The question here is which of 9 crystals of space group R3 has a longitudinal speed of sound of 3.662 km/s, within 0.080 km/s. We calculate the longitudinal speed of sound for one candidate at a time, using MACE-MPA-0 in MACE.

Earlier calculations provide the volume per atom of every candidate, as summarized in the following table.

| candidate | volume per atom (Å³) |
|---|---|
| Mg2HfTiO6 | 11.2 |
| LaScFeBiO6 | 13.4 |
| Na2Li2TaNb3O12 | 11.9 |
| Hf2FeCuO6 | 11.9 |
| Zn3TeO6 | 11.2 |
| La2LuAlO6 | 14.0 |
| GaIn6Sb7 | 35.1 |
| PdPt3BiSb7 | 23.9 |
| Li2VBiO6 | 11.3 |

In crystals of space group R3, as earlier results show, the longitudinal speed of sound mostly decreases as the volume per atom becomes larger. This served as our guide in the search.

The first candidate is Hf2FeCuO6, and its longitudinal speed of sound comes out as 5.114 km/s. Since the value is too high, the next choice is PdPt3BiSb7, with a larger volume per atom of 23.9 Å³. Its result is 3.716 km/s. This crystal therefore meets the requirement, which completes the search after two runs.